The question was at which share of Nb replaced by W the density of Nb (bcc) reached 13.77 g/cm³, within 0.50 g/cm³. I answered it with calculations using PET-MAD-S 1.6 in UPET. Only the settings 0, 25, 50, 75 and 100 % were available for runs, so I could not check anything in between.

The first run, at 0 %, gave 8.47 g/cm³. The result from the first run, made at an end setting, was too low. Because no setting existed past that end, the search could only continue in one direction, and 25 % gave 10.94 g/cm³. A linear estimate from the previous two points gave about 54 %. I ran the nearest available setting, 50 %, which gave 13.49 g/cm³. Since that was close enough to 13.77 g/cm³, no further runs were needed.